Finding a crystal with a chosen density among crystals of space group P4/mmm

Which of 10 crystals of space group P4/mmm has a density of 3.32 g/cm³, within 0.30 g/cm³? The density is calculated with PBE in VASP 6.6.1, one candidate at a time. For each candidate, the mean atomic mass is known in advance. It is listed here.

| candidate | mean atomic mass (u) |
|---|---|
| Al3Co2Ni | 43 |
| Ca2Te2H5 | 38 |
| LiAl5B | 22 |
| GaSeS2 | 53 |
| ZrWS5 | 62 |
| La2Hf2O | 130 |
| GaSi2S2 | 38 |
| PdB | 59 |
| Hf3AlN4 | 77 |
| Mo2Se2S | 76 |

We can be guided by a trend seen before in crystals of space group P4/mmm: those with a higher mean atomic mass mostly have a higher density. Our first choice is GaSeS2, which gives 3.88 g/cm³. Since the value is too high, we look for a lower mean atomic mass. Al3Co2Ni, at 43 u, gives 6.04 g/cm³. The value for Al3Co2Ni is further from the target than before. This shows that the mean atomic mass alone does not fix the result, and the search continues. We are above the target, so we move to LiAl5B, with a lower mean atomic mass of 22 u. Its result is 2.43 g/cm³. Too low. We therefore choose Ca2Te2H5, whose mean atomic mass is higher (38 u), and find 3.29 g/cm³. This crystal meets the requirement, and we stop here after four runs.